Task: find the biaxial strain in the (001) plane at which the volume per atom of Mg3Zn4Se4S3 (Imm2) reaches 22.5 Å³, within 0.1 Å³. Calculations with vdW-DF-cx in SIESTA 5.4.2 answer this. Runs are possible only at -4.5, -3, -1.5 and 0 %.

A first calculation at 0 % returns 23.4 Å³. The value so far is too high. Since stretching a crystal usually gives it more volume, the next setting is -3 %. It gives 22.9 Å³. By a linear estimate, the target lies near -5.4 %. The next run uses the nearest setting, -4.5 %, and returns 22.5 Å³. Here the search ends, since the result is within the tolerance.